### Finding the pressure that gives Al2PN (P3m1) a chosen mean nearest-neighbour distance

At which pressure does the mean nearest-neighbour distance of Al2PN (P3m1) come to 2.0061 Å, within 0.0020 Å? Calculations with r2SCANh in VASP answer this. Runs are available only at the following settings: 0, 2.5, 5 and 7.5 GPa.

At 5 GPa, the starting point, the result is 1.9972 Å. At this point the value is too low. We know that pressure usually brings the atoms closer together. Following that, the next choice is 0 GPa, and the result is 2.0181 Å. The last two runs, joined by a straight line, give an estimate of about 2.9 GPa. The next run therefore goes to 2.5 GPa, the nearest available setting, giving 2.0074 Å. This result is close enough to the target of 2.0061 Å, and the search stops after three runs.